**Finding the pressure that gives AlFe3 (Fm-3m) a desired maximum atomic spin moment**

The question addressed here is at which pressure the maximum atomic spin moment of AlFe3 (Fm-3m) reaches 2.25 μB, within 0.01 μB, and it is answered by PBEsol calculations in GPAW. Calculations are available only at 0, 2.5, 5 and 10 GPa, so the answer can be given only in terms of these settings.

At 5 GPa, the initial run produces 2.29 μB.

Since the result is too high and the direction of change is not yet known, a second run is carried out at 2.5 GPa, which yields 2.32 μB.

From a straight line through the last two results, the target should be reached at about 8.3 GPa, and the run at the nearest available setting, 10 GPa, yields 2.23 μB.

The search ends without a setting that meets the tolerance. The target of 2.25 μB lies between the results at the neighbouring settings 5 GPa and 10 GPa, yet neither comes close enough, the nearer being 10 GPa with 2.23 μB. A straight line between the two results would reach the target at about 8.3 GPa.